# Crystals of four elements: search by mean nearest-neighbour distance

The goal is to find, among 12 crystals of four elements, one with a mean nearest-neighbour distance of 2.5022 Å ± 0.0300 Å. Each candidate is calculated with PBEsol in VASP. The mean atomic mass of each candidate is already known:

```
candidate            mean atomic mass (u)
La3In4BiO12 (Pm)                       64
CeRuPO (P4/nmm)                        72
SrRhPbO4 (I4mm)                        66
NbAl2WN4 (P3m1)                        48
Mg3BiAs2P (P-6m2)                      66
Sr2SiCN4 (C2/m)                        34
BaCaPd4Bi4 (I4/mmm)                   144
Hg6Te3SeS2 (P31m)                     144
Ba2LaIrO6 (R-3)                        70
NbFeIr2O8 (Imm2)                       55
AlGa4SbAs4 (I-4m2)                     73
Rb2NbSbO6 (Fm-3m)                      48
```

The choice of candidate follows a trend seen in earlier results for crystals of four elements: a higher mean atomic mass mostly comes with a larger mean nearest-neighbour distance.

First, NbAl2WN4 is calculated, giving a mean nearest-neighbour distance of 1.9141 Å.

The value falls short. AlGa4SbAs4, with a higher mean atomic mass of 73 u, is tried next and gives 2.4817 Å.

The search therefore ends here, with this crystal as the one sought.